### Search over biaxial strain in the (0001) plane for a set band gap in BiTeCl (P6_3mc)

This brief seeks the biaxial strain in the (0001) plane that brings the band gap of BiTeCl (P6_3mc) to 1.15 eV within 0.01 eV, using LDA in FLEUR. Each structure had first been relaxed with PBE+D3(BJ). No settings other than -1, 0, +1 and +2 % are available for calculation.

The first run, at 0 %, gives 1.06 eV. The value is too low. With only one run the direction is unknown, so a second run follows at +2 %, giving 0.91 eV. By a linear estimate the target lies at about -1.2 %. The nearest setting is -1 %, and it returns 1.15 eV. That is close enough to 1.15 eV, and the search finishes here.